Which of 14 crystals that contain zirconium has a volume per atom of 28.421 Å³, within 0.500 Å³? We calculate the volume per atom one candidate at a time with rev-vdW-DF2 in VASP. We already have the mean atomic mass for all candidates, as listed below.

```
candidate,mean atomic mass (u)
Zr4Te5Se3 (Pm),103.32
Zr3WSe8 (Pmm2),90.77
ZrTiSi2Ge2 (F222),56.75
ZrMoSnSe6 (P3m1),86.63
ZrHfS4 (P2/m),66.33
Zr2TiSe4S2 (P-3m1),67.81
ZrMo2O8 (C2/m),37.37
ZrPbS3 (R3m),78.92
ZrPbSeC (R3m),97.35
ZrSnSe2S2 (P3m1),72.00
Zr2Si3GeC4 (R3m),38.74
Zr2Pb2Se5S (Pm),102.38
ZrHfTe2S2 (P2/m),98.17
ZrWMo2Se8 (Pmm2),91.56
```

We let earlier results for crystals that contain zirconium guide the choice. In those, the ones with a higher mean atomic mass mostly have a larger volume per atom. Our first calculation is for Zr2Pb2Se5S, and it gives a volume per atom of 26.859 Å³. The value falls short, so we look for a higher mean atomic mass. Zr4Te5Se3 has 103.32 u and gives 28.583 Å³. That lies close enough to 28.421 Å³, so this is the crystal the search was meant to find.